We search 12 crystals with the cubic perovskite structure for an effective electron mass of 0.300 mₑ, within 0.010 mₑ, calculating one candidate at a time with r2SCAN in VASP 6.6.1.

From earlier calculations we already have the minimum direct gap of each candidate, and we put them in a table.

```
candidate	minimum direct gap (eV)
CsGeCl3	1.0
LaGaO3	4.1
HfGeO3	2.2
NaCdF3	5.2
CsCdF3	5.3
RbPbCl3	2.5
CsCaBr3	5.4
YBO3	4.0
MgZrO3	1.8
SrSiO3	4.4
RbCdBr3	1.9
NaPbI3	1.7
```

Earlier results for crystals with the cubic perovskite structure show that those with a larger minimum direct gap mostly have a larger effective electron mass. We use that to pick which candidate to try.

We try SrSiO3 first and find 0.333 mₑ. The result is above the target, so we go for a smaller minimum direct gap. With YBO3, at 4.0 eV, we get 0.460 mₑ. The result for YBO3 moves away from the target, against the rule of thumb, so minimum direct gap is not all that matters. We keep searching. Since we're above the target, we try HfGeO3, with its smaller minimum direct gap of 2.2 eV. It gives 0.296 mₑ. This crystal meets 0.300 mₑ, and we need to look no further.